### A target formation energy among crystals of space group Cm that contain phosphorus

Which of 8 crystals of space group Cm that contain phosphorus reaches a formation energy of -1.0445 eV/atom, within 0.0300 eV/atom? PBEsol calculations in GPAW test one candidate at a time.

Each candidate's volume per atom, taken from earlier calculations:

```
candidate,volume per atom (Å³)
TaNbAsP,16.3
KPTeH2O3,16.3
Al2B3As4P,16.5
TaNb3AsP3,15.9
TaNbP2,15.6
Ca2Si2As2PBr3,26.2
Al3In3Sb2As2P2,26.1
Al5As3P2,21.9
```

For crystals of space group Cm that contain phosphorus, earlier results suggest that the formation energy is mostly higher where the volume per atom is larger, so the choice follows the volume per atom.

The search starts with Al2B3As4P, which gives -0.0600 eV/atom. The result is too high. Next comes TaNbP2, whose volume per atom is smaller (15.6 Å³). It gives -1.0638 eV/atom. That matches the target of -1.0445 eV/atom, so this is the crystal sought, found after two runs.